**Finding the biaxial strain in the (010) plane that gives AlIn2As3 (Cc) the wanted density**

The question here is at which biaxial strain in the (010) plane the density of AlIn2As3 (Cc) reaches 5.19 g/cm³, within 0.01 g/cm³. Calculations with PET-OMAD-S in UPET are used to answer it. Only the settings -2, -1, 0, +1 and +2 % can be used for the calculations.

The first run, at 0 %, gives 5.07 g/cm³. So far the result is too low. It is known that stretching a crystal usually lowers its density, and this points to −1 % as the next setting. That run gives 5.13 g/cm³. A linear estimate from the last two runs puts the target at about −2.0 %. We run the nearest available setting, −2 %, and get 5.19 g/cm³. This is within the tolerance, so the search ends here after three runs.